## Screening films with (11-20) faces by ionisation energy

The task: find one of 16 films with (11-20) faces whose ionisation energy is 4.915 eV, within 0.060 eV. We calculate candidates one by one with PBE in VASP 6.6.1.

The table below shows the band gap for each candidate, taken from earlier calculations.

| candidate | crystal structure | film | band gap (eV) |
|---|---|---|---|
| CrAuS2(11-20) | R-3m | 7.1 Å | 0.3 |
| ScInCu2O4(11-20) | P-3m1 | 8.3 Å | 0.5 |
| Zn2SeS(11-20) | P3m1 | 7.9 Å | 2.3 |
| GeSn4C3(11-20) | R3m | 7.5 Å | 0.4 |
| Y2Te2O(11-20) | P-6m2 | 6.0 Å | 0.7 |
| Ga3In2As5(11-20) | R3m | 4.2 Å | 1.5 |
| Cd2SeS(11-20) | R3m | 4.3 Å | 2.0 |
| Na3Ag2Cl5(11-20) | R-3m | 6.1 Å | 2.5 |
| ZnSiN2(11-20) | P3m1 | 10.7 Å | 0.9 |
| Al3GaPN3(11-20) | P3m1 | 8.2 Å | 1.0 |
| MgHgTeSe(11-20) | R3m | 9.0 Å | 1.4 |
| CdSnTe2(11-20) | R-3m | 4.4 Å | 0.8 |
| AlB3N4(11-20) | P3m1 | 6.8 Å | 2.2 |
| Al3Ga2SbAs4(11-20) | R3m | 4.1 Å | 1.7 |
| MgZnCdTe3(11-20) | P3m1 | 4.5 Å | 2.3 |
| Al2O3(11-20) | R3m | 9.1 Å | 3.2 |

The choice follows a trend from earlier results for films with (11-20) faces: a larger band gap mostly comes with a higher ionisation energy.

The first candidate is Zn2SeS(11-20). Its ionisation energy comes out as 6.020 eV.

Too high. CdSnTe2(11-20) has a smaller band gap, 0.8 eV. Its result is 4.925 eV.

This crystal meets the target. No further calculation is needed.